For AlAg (Cmmm), the volume per atom is to be brought to 15.5 Å³, within 0.1 Å³, by choosing the pressure. Calculations with r2SCAN in GPAW 26.7.0 at different settings settle the question. Here the available settings are 0, 2.5, 5 and 10 GPa, and results exist for no others.

At 0 GPa, the first run gives a value of 16.8 Å³. As the value we have is too high, we use the fact that pressure lowers the volume per atom to decide where to go next. This points to 5 GPa, for which the calculation gives 16.0 Å³. Drawing a straight line through the last two results, we expect the target near 8.1 GPa. We therefore run at 10 GPa, the closest available setting, and obtain 15.4 Å³. The result agrees with 15.5 Å³ to within the tolerance, and no further runs are needed.